This section determines the pressure for which the change in volume per atom of ReSeS (P6_3mc) is −3.289 % within 0.200 %. All runs use PBE+D3(BJ) in VASP. Runs are available at 1, 2, 3 and 4 GPa and at no intermediate or further settings.

The first run, at 4 GPa, gives −6.080 %. With the first run at the edge of the range giving too low a value, the search could only move in one direction. 3 GPa was therefore used next and gave −4.753 %. A linear estimate based on the last two runs gives 1.9 GPa. This is rounded to the nearest available setting, 2 GPa, which gives −3.362 %. This is within the tolerance, so the search ends after three runs.

The table below lists all runs described above in the order in which they were carried out.

\begin{tabular}{lr}
\hline
pressure (GPa) & change in volume (\%) \\
\hline
4 & -6.080 \\
3 & -4.753 \\
2 & -3.362 \\
\hline
\end{tabular}